The task is to find the biaxial strain in the (001) plane at which the density of Sc4AlN5 (Immm) reaches 4.033 g/cm³, within 0.010 g/cm³. This is answered by calculations with r2SCAN in VASP. Calculations can be carried out only at the following settings: 0, +1.5, +3 and +4.5 %.

A first run is made at 0 %. It gives 4.225 g/cm³. It is known that stretching a crystal usually lowers its density. As the value so far is too high, the next setting lies on the side this indicates, and the run at +1.5 % gives 4.126 g/cm³. Taking the last two runs and assuming a straight line, the target is expected near +2.9 %. The nearest possible setting is +3 %, and it gives 4.029 g/cm³. The result agrees with the target of 4.033 g/cm³ within the tolerance, so the search is complete after three runs.